**Finding the pressure that gives ReMoS6 (P4/m) the wanted volume per atom**

The question here is at which pressure the volume per atom of ReMoS6 (P4/m) reaches 19.167 Å³, within 0.050 Å³. I answer it with calculations using PBEsol in the unnamed code. The setup allows runs at 0, 2, 4, 6 and 8 GPa, with no settings in between or beyond these.

The run at 0 GPa comes out at 20.180 Å³. The value so far is too high. Since pressure lowers the volume per atom, the next run moves to 2 GPa, which gives 19.870 Å³.

Linearly, the last two runs point to about 6.5 GPa. The run at 6 GPa, as close as the settings allow, gives 19.322 Å³. A straight line through the last two runs reaches the target at about 7.1 GPa. The nearest available setting is 8 GPa, which gives 19.075 Å³. No setting reaches the target of 19.167 Å³ within the tolerance. The neighbouring settings 6 GPa and 8 GPa give results on either side of it, but neither is close enough. The closest is 8 GPa, with 19.075 Å³. A straight line between the two results reaches the target at about 7.3 GPa.